Calculations with PBE in VASP are used to find at which pressure the density of Ba2CuS3 (P-6) comes to 3.57 g/cm³, within 0.03 g/cm³. Runs are possible only at 0, 1.5, 3 and 6 GPa.

A first calculation at 0 GPa yields 3.38 g/cm³. The last result is too low, and pressure raises the density. The next setting is 1.5 GPa. It yields 3.55 g/cm³. The result meets the target of 3.57 g/cm³ within the tolerance. The search ends after two runs.